From a set of 12 crystals of space group Cm, a crystal with a Young's modulus of 25 GPa, within 6 GPa, is to be found. For this, MACE-MPA-0+D3(BJ) calculations in MACE are carried out on one candidate after another.

For each candidate, the formation energy has already been calculated. The values are as follows.

```
candidate     formation energy (eV/atom)
Ga5In3TeSe7                        -0.52
Al3Ga3P5N                          -0.46
GaIn3S4                            -0.62
Ag2HgSiTe3Se                       -0.08
ScAl2InSe6                         -0.94
BiSb3Se6                           -0.34
ScZn2Al3O8                         -2.81
LuAl2GaO6                          -3.06
AlGaIn8Sb10                        -0.05
Ga4Se3S                            -0.63
MgZnO2                             -2.21
Ga3InS4                            -0.68
```

Earlier results for crystals of space group Cm show that those with a higher formation energy mostly have a lower Young's modulus. This guides the choice of candidates.

The first crystal taken up is Ga3InS4, and its Young's modulus is found to be 56 GPa. As the value is too high, a candidate with a higher formation energy is selected, namely Ag2HgSiTe3Se, with -0.08 eV/atom. Its result is 27 GPa. With this result inside the tolerance, the search identifies this crystal as the one sought.